This section determines the pressure for which the density of Sr2HfSnO6 (C2/m) is 7.162 g/cm³ within 0.030 g/cm³. All runs use PBE in CP2K. Runs are available at 0, 4, 8 and 12 GPa and at no intermediate or further settings.

A first run at 0 GPa results in 6.824 g/cm³. So far the result is too low. From physics, pressure raises the density. Accordingly, 4 GPa was run next, and it gave 7.007 g/cm³. Drawing a straight line through the last two points puts the target near 7.4 GPa. The run at 8 GPa, the nearest available setting, gives 7.175 g/cm³. The result is within the tolerance, which ends the search. In total, three runs were needed.